Search over biaxial strain in the (110) plane for a set magnetocrystalline anisotropy per volume in Ni (fcc)

This search looks for the biaxial strain in the (110) plane giving Ni (fcc) a magnetocrystalline anisotropy per volume of 0.44 MJ/m³, with a tolerance of 0.02 MJ/m³. Each run is a PBEsol calculation in VASP. For reference, the available settings are 0, +0.5, +1 and +1.5 %, and no others.

The first run, at 0 %, gives 0.00 MJ/m³. Value too low on the first run, at the limit of the range. With only one side left to try, +0.5 % is the obvious next step. It returns 0.14 MJ/m³. On a straight line through the last two results, the target would lie at about +1.57 %. The nearest setting to hand is +1.5 %. It gives 0.43 MJ/m³. This meets the target of 0.44 MJ/m³ to within the tolerance, and the search ends.